The aim is to find the share of Se replaced by S that brings the lattice parameter a of NbMoSe4 (single layer) to 3.41 Å within 0.01 Å, using r2SCAN calculations performed in GPAW 26.7.0. The available runs are restricted to the settings 0, 25, 50, 75 and 100 %.

The search starts at 100 %, where the result is 3.28 Å. Because the initial run was made at the extreme setting and its value was too low, the search could continue in one direction only. At 75 % the value is 3.31 Å. The last change went the right way but fell short, so the next run is made further on, at 50 %. It gives 3.35 Å. The direction of the last step was correct, but the target was not reached. Continuing to 0 % gives 3.41 Å. This lies within the tolerance, and the search is complete after four runs.